We sought the biaxial strain in the (0001) plane at which the density of Si3SnC4 (P3m1) reaches 4.23 g/cm³, within 0.01 g/cm³. The density was calculated with GFN1-xTB in tblite. Only 0, +1, +2 and +3 % are available as settings for the runs.

A first calculation at 0 % yields 4.44 g/cm³. The current result is too high. Because stretching a crystal usually lowers its density, the search moved to +2 %, which gave 4.29 g/cm³. The linear estimate is +2.8 %. The nearest setting we can use is +3 %. It gives 4.23 g/cm³. The result is close enough to 4.23 g/cm³, so no further runs were needed.